**Tuning the in-plane stress of Li4AlGa3O8 (P1) by biaxial strain in the (001) plane**

The question is which biaxial strain in the (001) plane brings the in-plane stress of Li4AlGa3O8 (P1) to -1.997 GPa, within 0.400 GPa. Each run uses PET-OMAD-S+D3(BJ) in UPET. The search is limited to runs at -2.4, -1.2, +1.2 and +2.4 %.

A first calculation at -2.4 % yields -3.590 GPa. The current value is too low. As more stretching needs more tensile stress, the search steps to -1.2 % and obtains -1.951 GPa. That meets the target of -1.997 GPa within tolerance. The search stops here, after two runs. Interpolating between runs puts exactly -1.997 GPa at about -1.23 %.